### Finding the strain along [001] under uniaxial stress that gives ScGeSbSe4 (I-4m2) a target transverse strain

Which strain along [001] under uniaxial stress brings the transverse strain of ScGeSbSe4 (I-4m2) to 0.108 %, within 0.020 %? Calculations with PET-OMat-S in UPET can answer this. Calculations can only be run at the following settings: -2.4, -1.2, +1.2 and +2.4 %.

At -2.4 %, the calculation gives 0.199 %. Because a crystal that is stretched in one direction usually shrinks across it, and the current value is too high, the appropriate next step is -1.2 %. The run there gives 0.103 %. With the result inside the tolerance, the search stops at this point. By interpolating the calculated results, the setting for exactly 0.108 % comes out at approximately -1.26 %.